### A crystal with a chosen formation energy from among crystals of three elements

Among 11 crystals of three elements, we look for one whose formation energy comes to -0.5710 eV/atom within 0.0600 eV/atom, calculating the formation energy with PBEsol in VASP for one candidate after another.

The table below gives the mean nearest-neighbour distance of every candidate, taken from earlier calculations.

| candidate | structure | mean nearest-neighbour distance (Å) |
|---|---|---|
| ZrHfSe4 | P-4m2 | 2.660 |
| YAlN2 | P-3m1 | 2.228 |
| KFe2P2 | I4/mmm | 2.398 |
| Ga2PdPt | P4/mmm | 2.664 |
| Zr3Ta4C7 | R3m | 2.252 |
| AlIn3O4 | Amm2 | 2.013 |
| Mg2Sn3O5 | I-4m2 | 2.041 |
| LaVGe4 | F222 | 2.760 |
| CoRu2Si6 | P-3m1 | 2.343 |
| Ca4H7F | P-43m | 2.326 |
| Nb5CrGa2 | P-4m2 | 2.580 |

Among crystals of three elements, a larger mean nearest-neighbour distance has mostly gone together with a higher formation energy in earlier results. The search makes use of this tendency.

Taking Nb5CrGa2 as the first candidate, we obtain a formation energy of -0.1453 eV/atom. As the last result is too high, we move to KFe2P2, whose mean nearest-neighbour distance is smaller at 2.398 Å, and obtain -0.5726 eV/atom. This time the target is met: KFe2P2 gives -0.5726 eV/atom, found after two runs.